This section traces a search for the share of S replaced by Se at which the volume per atom of GeS (R3m) equals 23.5 Å³, within 0.1 Å³, based on rVV10 calculations performed in the unnamed plane-wave code. No settings other than 0, 25, 50, 75 and 100 % were considered in the runs.

The first run, at 0 %, gives 21.9 Å³.

Starting from an end setting, the search obtained a value below the target, so only settings on the opposite side remain under consideration. Of these, 50 % is taken next and gives 23.4 Å³.

This meets the target of 23.5 Å³ within the tolerance, which concludes the search after two runs.